On the biaxial strain in the (001) plane at which SnO2 (rutile) attains a set minimum direct gap

Sought: the biaxial strain in the (001) plane at which the minimum direct gap of SnO2 (rutile) reaches 0.74 eV, within 0.01 eV. This is answered by calculations with AM05+SOC in VASP. A separate PBEsol relaxation preceded these calculations. The available settings are limited to 0, +1, +2 and +3 %.

At 0 %, the first result is 0.97 eV. The result from the first run, made at one end of the settings, is too high. The search is thus confined to one side, and +1 % follows. The value obtained is 0.88 eV. A straight line through the last two runs reaches the target at about +2.6 %. The nearest available setting, +3 %, gives 0.74 eV. This is close enough to the target. The search was completed in three runs.

The table below lists the runs described above, in the sequence in which they were performed.

```json
[
  {"strain (%)": 0, "minimum direct gap (eV)": 0.97},
  {"strain (%)": 1, "minimum direct gap (eV)": 0.88},
  {"strain (%)": 3, "minimum direct gap (eV)": 0.74}
]
```